# The biaxial strain in the (001) plane at which ScNi (CsCl type) reaches a chosen maximum zone-centre phonon frequency without LO shift

Problem: find the biaxial strain in the (001) plane for which the maximum zone-centre phonon frequency without LO shift of ScNi (CsCl type) is 212.92 cm⁻¹, within 1.00 cm⁻¹. Method: calculations with r2SCAN, carried out in GPAW. The available settings are -3, -1.5, 0, +1.5 and +3 %, and no other values can be run.

At -1.5 %, the first calculation gives 207.22 cm⁻¹. The value is below the target. With only one run, the direction is not yet known, so we try 0 % as well and obtain 200.72 cm⁻¹. The linear estimate from the last two runs is about -2.8 %. The closest setting we can use is -3 %, and there the result is 212.61 cm⁻¹. That result is close enough to 212.92 cm⁻¹, and the search stops after three runs.